## Screening crystals of space group P3m1 that contain nitrogen by Fermi velocity

This part of the data set looks for a crystal among 8 crystals of space group P3m1 that contain nitrogen whose Fermi velocity is 3.33 ×10⁵ m/s, to within 0.05 ×10⁵ m/s. Candidates are calculated one after the other with LDA (VWN) in FLEUR. The calculations start from crystal structures that had previously been relaxed with PBEsol.

The following table lists the candidates together with their mean atomic masses, which were available beforehand.

| candidate | mean atomic mass (u) |
|---|---|
| TaNbN2 | 75 |
| ZrWN | 96 |
| TaNbCN | 75 |
| TiNbCN | 42 |
| HfTiCN | 63 |
| TiMoN2 | 43 |
| TiTaCN | 64 |
| TiVCN | 31 |

Since earlier results for crystals of space group P3m1 that contain nitrogen show that those with a higher mean atomic mass mostly also have a higher Fermi velocity, the mean atomic mass served as a guide in choosing the next candidate.

A first calculation, for HfTiCN, returns 3.18 ×10⁵ m/s. The result is too low. A crystal with a higher mean atomic mass is chosen next, namely TiTaCN, with 64 u, and the calculation gives 2.61 ×10⁵ m/s. Contrary to the rule of thumb, TiTaCN took the value further from the target. The mean atomic mass evidently does not decide the outcome by itself, and the search goes on. To bring the value up, the search turns to TaNbN2, which has a higher mean atomic mass of 75 u. Its result is 3.30 ×10⁵ m/s. That result matches the target of 3.33 ×10⁵ m/s, so this crystal is the one that was sought.